Required biaxial strain in the (001) plane for a target volume per atom in Al3Cu2Ag2 (I4mm)

This memo tracks a search on Al3Cu2Ag2 (I4mm). The biaxial strain in the (001) plane is varied until the volume per atom is 14.39 Å³ within 0.01 Å³. All runs use PBEsol in VASP 6.6.1. We can run at -0.5, 0, +0.5 and +1 % and at no other setting.

We begin at 0 % and get 14.44 Å³. It is known that stretching a crystal usually gives it more volume. The value is too high, so −0.5 % is the next setting. It gives 14.39 Å³. The result is close enough to 14.39 Å³. The search ends here, after two runs.